Density across crystals of space group Pn-3m: looking for a match

I want to find which of 12 crystals of space group Pn-3m has a density of 3.406 g/cm³, within 0.300 g/cm³. I calculate the density for one candidate at a time with PBE in VASP.

The table below gives the mean atomic mass of each candidate, which I already had.

```
candidate  mean atomic mass (u)
Mg3Bi2                       98
Ca3MgSi2                     33
Hg3Bi2                      204
Mg3Sb2                       63
Mg3As2                       45
In2O                         82
Zn3Bi2                      123
Na2O                         21
Hg3Sb2                      169
Hg3As2                      150
Hg3P2                       133
Li2O                         10
```

Among crystals of space group Pn-3m, a higher mean atomic mass has mostly gone with a higher density in earlier results, so I let that guide the choice.

I started with Zn3Bi2 and got 7.096 g/cm³. Above target. Next candidate: Mg3As2, mean atomic mass 45 u, which is lower. It gives 3.081 g/cm³. By a straight line through the last two points, the target lies at a mean atomic mass of about 51 u. Of the candidates left, Mg3Sb2 is closest with 63 u. It gives 3.538 g/cm³. This is within tolerance, so the search ends here after three runs.